## Finding the share of Na replaced by Hg that gives Na3SI (Pm-3m) a chosen formation energy

The aim is to find the share of Na replaced by Hg at which Na3SI (Pm-3m) has a formation energy of −1.0095 eV/atom, within 0.0700 eV/atom. The runs were made with r2SCAN in the unnamed code. Calculations can be run only at the settings 0, 33.3, 66.7 and 100 %, so the answer has to be taken from among these values.

The first run, at 0 %, gives −1.3568 eV/atom. The first run used a setting at one end of the available range, and its result was too low. Only settings on one side of it remain, so the next run uses 33.3 %, which gives −0.9785 eV/atom. This meets the target of −1.0095 eV/atom within the tolerance, and no further runs are needed. An interpolation between the runs places the exact value of −1.0095 eV/atom at about 30.6 %.